Target: a mean nearest-neighbour distance of 1.941 Å for ZnO (P4_2/mnm), within 0.001 Å. Calculations with PET-MAD-S 1.6 in UPET 0.3.1 search over biaxial strain in the (001) plane. Runs can be made at 0, +1, +2 and +3 % and at no other settings.

Starting at 0 % gives 1.936 Å. It is known that stretching a crystal usually moves its atoms apart. With the current value too low, the next setting is +1 %, giving 1.941 Å. That meets the target of 1.941 Å within tolerance. The search stops here, after two runs.